This search looked for the share of Ga replaced by Al at which LiGaO2 (P4/mmm) had a band gap of 3.91 eV, within 0.20 eV. All runs used G0W0@PBE in VASP. Structural relaxation had been carried out earlier with PBEsol, and the relaxed structures were used as given. Runs could be carried out only at 0, 33.3, 66.7 and 100 %.

Starting at 100 %, the calculation returned 6.62 eV. The opening run sat at one end of the range of settings, and its result was too high. That left settings on one side only, and the run at 33.3 % that followed gave 3.86 eV. This was close enough to the target, and we stopped the search at that point.